A search among films with (100) faces that contain nitrogen for a given minimum direct gap: progress report

This search covers 10 films with (100) faces that contain nitrogen. The aim is a minimum direct gap of 1.03 eV, with a tolerance of 0.08 eV, and the minimum direct gap is computed with PBEsol in VASP 6.6.1 for one candidate at a time. We start from the mean nearest-neighbour distance of each candidate, which earlier calculations provide:

\begin{tabular}{lrrr}
\hline
candidate & crystal structure & film & mean nearest-neighbour distance (Å) \\
\hline
Ga3AsN2(100) & Imm2 & 6.9 Å & 1.9843 \\
Ga5P4N(100) & Imm2 & 5.6 Å & 2.1688 \\
Si2Ge2PN3O2(100) & – & 10 Å, P at the surface & 1.7365 \\
Au4IN(100) & I-4m2 & 7.2 Å & 2.1668 \\
Sc3AlIn2N6(100) & C2/m & 14.3 Å & 2.1481 \\
Sc3AlN4(100) & I4/mmm & 11.0 Å & 2.1104 \\
Li2CN2(100) & I4/mmm & 7.3 Å & 1.5401 \\
YSc4N5(100) & I4/m & 7.2 Å & 2.0957 \\
In3As2N(100) & I-4m2 & 4.1 Å & 2.3421 \\
GaAlN2(100) & Pmn2\_1 & 9.4 Å & 1.8606 \\
\hline
\end{tabular}

Among films with (100) faces that contain nitrogen, a larger mean nearest-neighbour distance has mostly gone together with a smaller minimum direct gap in earlier results. That trend helps decide which candidate to try next.

Our first calculation was for In3As2N(100). Its minimum direct gap is 0.22 eV.

The result is below the target, which points to a crystal with a smaller mean nearest-neighbour distance. Next is Ga5P4N(100) (2.1688 Å), giving 0.76 eV.

From a linear estimate through the last two points, the target corresponds to a mean nearest-neighbour distance near 2.0822 Å. The closest candidate left is YSc4N5(100), at 2.0957 Å, which yields 1.00 eV.

This is within the tolerance, so this crystal is the one sought.